Which of 13 crystals that contain magnesium has a formation energy of -1.725 eV/atom, within 0.100 eV/atom? We calculated the formation energy with PBEsol in VASP, one candidate at a time.

Values of the mean nearest-neighbour distance from earlier calculations are collected for all candidates in the following table.

```
candidate           mean nearest-neighbour distance (Å)
Y3Mg2In (P-3m1)                                   3.182
MgTi2 (P6_3/mmc)                                  2.742
MgFeGe (P-62m)                                    2.539
MgNiF4 (Cmmm)                                     1.989
Mg2PI (R3m)                                       2.544
Cs2Mg2I3Cl3 (Pm)                                  2.854
MgAl2S4 (spinel)                                  2.412
RbMg2TlF6 (P4/mmm)                                2.198
MgCd3Sn2O8 (Pm)                                   2.118
Mg2Zn2Te2SeS (Pm)                                 2.491
LiMgAgTe2 (C2/m)                                  2.865
Mg5Se4S (I-4m2)                                   2.536
MgAlGaSe4 (I-4)                                   2.431
```

Earlier results establish a tendency within crystals that contain magnesium: those with a larger mean nearest-neighbour distance mostly have a higher formation energy. The candidates were chosen with this in mind.

1. The first candidate, Y3Mg2In, gives a formation energy of -0.287 eV/atom.
2. With the value above the target, the search moved to MgTi2, a crystal with a smaller mean nearest-neighbour distance (2.742 Å), which gives 0.297 eV/atom.
3. Contrary to the rule of thumb, the result for MgTi2 moved away from the target, indicating that the mean nearest-neighbour distance is not the only factor. To lower the result, we selected a crystal with a smaller mean nearest-neighbour distance: MgCd3Sn2O8, at 2.118 Å. Its calculation yields -1.632 eV/atom.

This crystal thus satisfies the target of -1.725 eV/atom within the tolerance and is the one sought.